**Finding a crystal with a given in-plane Young's modulus among single layers**

Calculations with PBEsol (unnamed code) were run on one candidate after the other to find which of 11 single layers has an in-plane Young's modulus of 54.1 N/m, with a tolerance of 4.0 N/m. From earlier calculations, the mean nearest-neighbour distance is already known for every candidate. These values are collected below.

```
candidate   mean nearest-neighbour distance (Å)
ZrTiS6                                   2.2944
Sn2Pb2Se3S                               2.6902
MoTeS                                    2.4863
Hf4BrN4Cl3                               2.2808
GaInTeS                                  2.5641
Pb2SeS                                   2.7256
NbWSe4                                   2.5358
PbICl                                    2.9901
TiGeO3                                   1.9163
TiSe2                                    2.5324
Pb3I5Cl                                  3.0699
```

Among single layers, a larger mean nearest-neighbour distance has mostly gone with a lower in-plane Young's modulus in earlier results, and the choice of candidates follows this trend.

The search opens with Pb3I5Cl, whose in-plane Young's modulus comes out at 13.4 N/m. Since the value falls short, a candidate with a smaller mean nearest-neighbour distance comes next. That is Pb2SeS (2.7256 Å), which gives 48.9 N/m. Joining the last two results by a straight line gives an estimated mean nearest-neighbour distance of about 2.6752 Å, and Sn2Pb2Se3S, with 2.6902 Å, is the closest candidate left. Its result is 52.3 N/m. This matches 54.1 N/m within the tolerance, and the search ends with this crystal.